## Search among crystals that contain magnesium for a given volume per atom

One candidate at a time, PBEsol+D3(BJ) calculations in SIESTA 5.4.2 are used to find which of 10 crystals that contain magnesium reaches a volume per atom of 24.8 Å³, to within 0.6 Å³. Already available for all candidates is the mean atomic mass:

| candidate | mean atomic mass (u) |
|---|---|
| KMgAs (P4/nmm) | 46.1 |
| MgGeN2 (R3m) | 31.2 |
| MgCd5Te6 (Pm) | 112.7 |
| MgGeO3 (R-3) | 29.0 |
| Mg5ZnTe6 (P-31m) | 79.4 |
| MgSnO2 (P2_1/m) | 43.8 |
| MgZnO2 (P-4m2) | 30.4 |
| MgZn3O4 (P-43m) | 35.6 |
| MgZn7O8 (Fm-3m) | 38.1 |
| MgZnO2 (Pmn2_1) | 30.4 |

Among crystals that contain magnesium, earlier results indicate that a higher mean atomic mass mostly goes with a larger volume per atom. The choice of candidates was guided by this.

1. Starting with MgZnO2 (Pmn2_1), a volume per atom of 11.7 Å³ is obtained.
2. To raise the value, KMgAs is calculated (mean atomic mass 46.1 u, higher): 24.9 Å³.

This result meets the target of 24.8 Å³, so the crystal sought has been found, after two runs.